Calculations with SOGGA11 in VASP 6.6.1 are used to find the biaxial strain in the (100) plane at which the mean nearest-neighbour distance of Ti2N (I4_1/amd) is 2.036 Å, within 0.002 Å. The set of settings at which runs are possible is limited to -3, -2, -1 and 0 %.

The search begins at 0 %, where the value is 2.055 Å. The current value is too high. It is known that stretching a crystal usually moves its atoms apart. The search therefore moves to -1 %, which yields 2.045 Å. From a linear estimate based on the last two runs, the target lies at about -1.9 %. The next run is therefore made at -2 %, the nearest available setting, and gives 2.035 Å. The target, 2.036 Å, is thus reached within the tolerance after three runs.